**Tuning NiPd (R-3m) to a wanted density by varying the biaxial strain in the (0001) plane**

To find the biaxial strain in the (0001) plane that brings the density of NiPd (R-3m) to 10.120 g/cm³ (within 0.030 g/cm³), I ran a series of MACE-MPA-0 calculations with MACE. You can't pick an arbitrary value here. Runs are possible only at -2, -1, 0, +1 and +2 %.

At 0 % the result is 10.241 g/cm³.

At this point the result is too high. The physics helps here: stretching a crystal usually lowers its density. So +1 % is the sensible next step, and it returns 10.107 g/cm³. The result is within the tolerance around the target, which ends the search after two runs.